The task is to identify which of 12 crystals that contain rhodium has a net spin moment per atom of 1.41 μB within 0.03 μB. Candidates are calculated one after another with PBE, using FLEUR. The crystal structures were relaxed beforehand with PBEsol.

Earlier calculations provide the density of states near the Fermi level of every candidate, as summarised in the table below.

```
candidate  structure  DOS within 0.2 eV of the Fermi level (states/eV per atom)
MnRh2Sn      Heusler                                                      0.486
Co2RhIr         R-3m                                                      1.419
MnRh2Ge      Heusler                                                      0.505
CoPd2Rh         C2/m                                                      1.272
Co3Rh3Ru2       P3m1                                                      1.224
CoPt2Rh         C2/m                                                      1.385
CoNi2Rh         C2/m                                                      1.205
Co2Rh2Ru      I4/mmm                                                      1.150
TiMnRh2      Heusler                                                      0.332
Co3Rh          P-6m2                                                      1.036
Co6NiRh           Pm                                                      1.151
Mn2CoRh      Heusler                                                      0.697
```

The choice of the next candidate was guided by earlier results for crystals that contain rhodium, according to which the net spin moment per atom mostly falls as the density of states near the Fermi level rises.

Starting with Co2RhIr, a value of 0.88 μB is obtained.

This result is too low, so a crystal with a lower density of states near the Fermi level is taken next: Co3Rh, with a density of states near the Fermi level of 1.036 states/eV per atom. It gives 1.39 μB.

As this value lies within the tolerance of the target, the search among the crystals was concluded with this candidate.